My goal was a volume per atom of 27.530 Å³ for Pb4Sb2Te2S5 (R-3m), within 0.010 Å³, by adjusting the strain along [1-100] under uniaxial stress. I did the calculations in VASP 6.6.1 at the rev-vdW-DF2 level. The settings available to me are -2.4, -1.6, -0.8 and 0 %, and nothing in between.

At 0 %, the first result was 27.765 Å³.

The last result was too high, and since stretching a crystal usually gives it more volume, -1.6 % was the sensible next setting. That run gave 27.605 Å³.

A linear estimate from the two latest runs gives about -2.35 %. The nearest available setting is -2.4 %, and there the result was 27.525 Å³.

Close enough to the target, so I stopped here.

The table below collects the runs described above, in the order in which I made them.

| strain (%) | volume per atom (Å³) |
|---|---|
| 0 | 27.765 |
| -1.6 | 27.605 |
| -2.4 | 27.525 |